## Which strain along [0001] under uniaxial stress gives BaYbPBr (R3m) the wanted volume per atom

Question: which strain along [0001] under uniaxial stress brings the volume per atom of BaYbPBr (R3m) to 31.55 Å³, within 0.03 Å³? Method: PBE in VASP 6.6.1. Only -3.6, -2.4, -1.2 and 0 % can be used as settings.

The first run, at 0 %, gives 32.14 Å³. The value so far is too high. It is known that stretching a crystal usually gives it more volume. The next setting is therefore -1.2 %. It gives 31.95 Å³.

The next setting comes from a straight line through the last two runs, which gives about -3.7 %. The nearest available choice is -3.6 %. The run there gives 31.57 Å³. That is within the allowed distance from 31.55 Å³. The search is complete.